**Finding the biaxial strain in the (0001) plane that gave MgI2 (CdI2 type) a set in-plane stress**

Aim of this series: the biaxial strain in the (0001) plane giving MgI2 (CdI2 type) an in-plane stress of 0.74 GPa within 0.09 GPa, found from runs with r2SCAN+D3(BJ) in VASP. We could run the calculations at -1.6, -0.8, +0.8 and +1.6 %, and at no other settings.

Started at -0.8 %. Result: -0.52 GPa. So far the result was too low. It is known that more stretching needs more tensile stress. On that basis +1.6 % was chosen next. It gave 0.92 GPa. The target lay between the results at -0.8 % and +1.6 %, so the next run was at +0.8 %, between them. It gave 0.48 GPa. Neither +0.8 % nor +1.6 % gave a result within the tolerance, although the target of 0.74 GPa fell between them and no setting lay between the two. The nearest result was 0.92 GPa, from +1.6 %. Interpolating linearly between them gave an estimate of about +1.27 %.